To find the biaxial strain in the (010) plane that brings the mean nearest-neighbour distance of Ba3SrBi2 (Immm) to 3.580 Å (within 0.005 Å), a series of PBE calculations was run in VASP. Runs are available only at -1.5, -0.75, 0, +0.75 and +1.5 %.

Run 1 was made at +0.75 % and gave 3.647 Å.

Current result: too high. It is known that stretching a crystal usually moves its atoms apart. That points to -0.75 %, which gives 3.601 Å.

The next setting comes from a straight line through the last two runs, which hits the target at roughly -1.43 %. Nearest available is -1.5 %, with 3.579 Å.

Since this is within tolerance, the search ends after three runs.